# Search among crystals that contain niobium for a target mean nearest-neighbour distance

Using PBE in GPAW, we searched among 11 crystals that contain niobium for one whose mean nearest-neighbour distance is 2.7523 Å, allowing a deviation of 0.0200 Å, and calculated the candidates one by one. Below, each candidate appears with its mean atomic mass, which was available from the outset.

| candidate | structure | mean atomic mass (u) |
|---|---|---|
| NbSi3Ge2C2 | P3m1 | 43 |
| NbTe2 | C2/m | 116 |
| Nb2MoSi6 | Immm | 50 |
| NbTl3Se4 | I-43m | 128 |
| Nb5MoN6 | Amm2 | 54 |
| NbCrSiC | P4/mmm | 46 |
| TaNb2VO10 | Pm | 41 |
| NbC | rock salt | 52 |
| BaSrNb2O6 | P4/mmm | 51 |
| TaNbSbAs | Imm2 | 118 |
| TaNbWMoN4 | Pmm2 | 76 |

For crystals that contain niobium, previous results indicate that the mean nearest-neighbour distance tends to be larger where the mean atomic mass is higher, and the choice of the next candidate followed this trend.

We began with BaSrNb2O6 and obtained a mean nearest-neighbour distance of 2.2026 Å. With the value below the target, we moved to NbTe2, whose mean atomic mass of 116 u is higher, and found 2.7527 Å. That matches the target of 2.7523 Å, and the search was complete.